**Finding the biaxial strain in the (100) plane that gives SiSn (Pmma) a wanted mean nearest-neighbour distance**

The aim is to find the biaxial strain in the (100) plane at which SiSn (Pmma) has a mean nearest-neighbour distance of 2.487 Å, to within 0.002 Å. Runs are made with PBEsol in VASP. Possible runs are restricted to the settings -3.6, -2.4, -1.2 and 0 %.

A first calculation at 0 % gives 2.511 Å. Current value: too high. Because stretching a crystal usually moves its atoms apart, the search moves toward -1.2 %. Result: 2.498 Å. From the last two results, a straight line meets the target at roughly -2.2 %. The run at -2.4 %, the closest available, gives 2.487 Å. That is close enough to the target 2.487 Å, and the search ends after three runs.